We search 10 crystals of four elements for a maximum zone-centre phonon frequency without LO shift of 338.52 cm⁻¹ within 20.00 cm⁻¹, running SevenNet-l3i5 in SevenNet 0.13.0 on one candidate after another. The table below lists the known mean atomic mass of each candidate.

| candidate | structure | mean atomic mass (u) |
|---|---|---|
| Ta2W3C2N3 | Pm | 98 |
| Cs2AgPBr6 | P4/mmm | 88 |
| Hf2TiMoO8 | P2/m | 52 |
| Mg3Zn3W2N8 | Pm | 47 |
| TiTaSiC | R3m | 67 |
| Cu2HgSnSe4 | I-4 | 95 |
| YGaIn2N4 | I-4 | 56 |
| ZrCrAgTe4 | P2/m | 109 |
| Hf2Ta3WC6 | C2 | 96 |
| ZrVW2Si4 | Pm | 78 |

Within crystals of four elements, a higher mean atomic mass mostly means a lower maximum zone-centre phonon frequency without LO shift, as earlier results show. This trend steers the selection.

The first calculation, for Mg3Zn3W2N8, returns a maximum zone-centre phonon frequency without LO shift of 834.66 cm⁻¹. Above target. Next comes Hf2Ta3WC6, with a higher mean atomic mass (96 u), and the result is 658.92 cm⁻¹. To bring the value down, we pick a crystal with a higher mean atomic mass, ZrCrAgTe4 at 109 u. It gives 204.16 cm⁻¹. A linear estimate places the target at about 105 u in mean atomic mass, so we run Ta2W3C2N3, whose mean atomic mass of 98 u is nearest. The result is 644.96 cm⁻¹. The search ends without a match. The results so far and the search rule put the wanted crystal at a mean atomic mass between 98 u and 109 u, but no untried candidate falls in that range. The closest result belongs to ZrCrAgTe4, at 204.16 cm⁻¹.